**How the volume per atom of WSeS (P-6m2) depends on biaxial strain in the (0001) plane: status of the search**

My target is a volume per atom of 17.7 Å³ for WSeS (P-6m2), with a tolerance of 0.1 Å³. I vary the biaxial strain in the (0001) plane and calculate each setting with PBE+D3(BJ) in VASP. I have set up calculations at -3, -2, -1 and 0 % only. Settings between these values are not possible.

At −2 % I get 18.0 Å³.

The value so far was too high. Since stretching a crystal usually gives it more volume, I moved to −3 %, on the side this points to, and obtained 17.7 Å³.

With that, the target of 17.7 Å³ is met within the tolerance, after two runs in total.